### Finding the biaxial strain in the (111) plane that gives Si (diamond) a target minimum direct gap

I want the biaxial strain in the (111) plane at which the minimum direct gap of Si (diamond) reaches 3.845 eV, within 0.010 eV. I calculate it with PBE0@PBE in GPAW. The geometries come from an earlier PBE relaxation. My choice is limited to 0, +0.5, +1 and +1.5 %.

First run, at 0 %: 3.922 eV. Since the first run sat at an extreme setting and gave too high a value, only one direction is left to search. The next run used +1 %. It gave 3.779 eV. The last two points, joined by a straight line, put the target near +0.54 %. Closest available: +0.5 %. It gives 3.849 eV. This is close enough to 3.845 eV. The search ends after three runs.